Searching among crystals that contain sulfur for a chosen refractive index

To find which of 11 crystals that contain sulfur reaches a refractive index of 1.973 within 0.040, candidates are calculated in turn with PBE in VASP. Previous calculations supply the band gap of all candidates, as shown in the table below.

| candidate | band gap (eV) |
|---|---|
| KLiSO4 (P6_3) | 5.4 |
| MgCd2S3 (P3m1) | 1.5 |
| ZrP2S6 (P4_2/m) | 1.5 |
| Na3SbSe2S2 (Fmm2) | 1.4 |
| Ga2TeS2 (I4_1md) | 2.0 |
| CsLiH4SO5 (Cm) | 4.5 |
| Mg2Zn2SeS3 (P3m1) | 1.8 |
| MgCdS2 (R-3m) | 1.4 |
| Zn4Se3S (P-43m) | 1.3 |
| ZrAsPS6 (Pm) | 1.2 |
| Mg2ZnS3 (P-3m1) | 1.6 |

In earlier results for crystals that contain sulfur, candidates with a larger band gap have mostly had a lower refractive index. This is used here to narrow the choice. We begin with MgCdS2, for which the calculation gives 2.624. The value is above the target. The next candidate therefore has a larger band gap: Ga2TeS2, at 2.0 eV, gives 2.510. A straight line through the last two results puts the target at a band gap of about 4.8 eV. Of the crystals left, CsLiH4SO5 comes nearest (4.5 eV), and it gives 1.556. The closest that any computed crystal came was 1.556, for CsLiH4SO5. The earlier results and the search rule suggest that a crystal meeting the target of 1.973 would have a band gap between 2.0 eV and 4.5 eV. As no untried candidate lies between these two values, the search ends at this point with no crystal found.